The question was which of 11 crystals that contain lead had a Young's modulus of 11 GPa, within 2 GPa. The Young's modulus was calculated for one candidate at a time with PET-OMat-S in UPET 0.3.1.

Earlier calculations had given the formation energy for each candidate, listed in the table below.

| candidate | structure | formation energy (eV/atom) |
|---|---|---|
| Pb4TeSeS2 | P3m1 | −0.41 |
| SiGe3Sn6Pb2 | C2 | 0.13 |
| SrMnPb2 | I4/mmm | −0.05 |
| Pb8Te4SeS3 | R-3m | −0.47 |
| Na2Au2GePb | Cm | −0.28 |
| GeSn2Pb | I2_12_12_1 | 0.13 |
| Pb7Te6Se | C2/m | −0.43 |
| Cs8BaPbBr12 | R-3 | −1.88 |
| GdHgPb | P6_3/mmc | −0.34 |
| Si6PbC | P1 | 0.29 |
| Ge3Pb | Cmcm | 0.15 |

The choice of candidates followed earlier results for crystals that contain lead, in which a higher formation energy mostly came with a higher Young's modulus.

For the first candidate, GdHgPb, the result was 27 GPa.

The result was too high, so a crystal with a lower formation energy was taken next: Pb8Te4SeS3, whose formation energy is −0.47 eV/atom. It gave 55 GPa.

The result for Pb8Te4SeS3 moved away from the target, against the rule of thumb, so the formation energy was not all that counted. Since the value exceeded the target, the next candidate was Cs8BaPbBr12, with a lower formation energy of −1.88 eV/atom. Its result was 12 GPa.

The crystal therefore met the requirement, and the search stopped here.